At what pressure does the density of GaHgSe2 (I4/mcm) come to 7.57 g/cm³, within 0.07 g/cm³? This is answered by calculations with r2SCAN, carried out in VASP. Calculations exist at 0, 2, 4, 6 and 8 GPa. Settings in between were not run.

The first setting tried is 0 GPa, and the result is 7.18 g/cm³. So far the value is too low. It is known that pressure raises the density. This points to 2 GPa as the next setting, and the run there gives 7.60 g/cm³. That lies close enough to the target of 7.57 g/cm³, so no further runs are needed. If one interpolates between the runs, a value of exactly 7.57 g/cm³ corresponds to about 1.86 GPa.